Protocol: finding a chosen surface energy within a set of films with (110) faces

This experiment searches 10 films with (110) faces for a surface energy of 0.71 J/m², allowing 0.04 J/m² either way. Each candidate is calculated separately with PET-OMat-S+D3(BJ), using UPET 0.3.1. The mean nearest-neighbour distance of each candidate is known from earlier calculations and is listed in the table below.

| candidate | crystal structure | film | mean nearest-neighbour distance (Å) |
|---|---|---|---|
| In2AsP(110) | I-42d | 8.6 Å | 2.57 |
| TiSnS4(110) | Imma | 7.5 Å | 2.40 |
| Ag4WO4(110) | I4/mmm | 9.9 Å | 2.10 |
| Mg2CdO3(110) | I4/mmm | 4.4 Å | 2.12 |
| LuNiP(110) | half-Heusler | 8.2 Å | 2.38 |
| GaAlAs2(110) | I-42d | 18.0 Å | 2.45 |
| InCuSe2(110) | I-42d | 8.3 Å | 2.42 |
| Rb2ICl(110) | P4/mmm | 5.8 Å | 3.41 |
| ZnGeP2(110) | I-42d | 5.8 Å | 2.31 |
| ZrO2(110) | I4_1/amd | 5.7 Å | 1.97 |

For films with (110) faces, earlier results suggest that the mean nearest-neighbour distance and the surface energy mostly move in opposite directions. Candidates with a larger mean nearest-neighbour distance are therefore expected to have a lower surface energy.

We start with ZrO2(110). Its surface energy comes out as 1.60 J/m². The result lies above the target, which points to a larger mean nearest-neighbour distance. The next candidate is In2AsP(110), with 2.57 Å, and it gives 0.71 J/m². With this the search is complete. This crystal meets the target of 0.71 J/m² within the tolerance.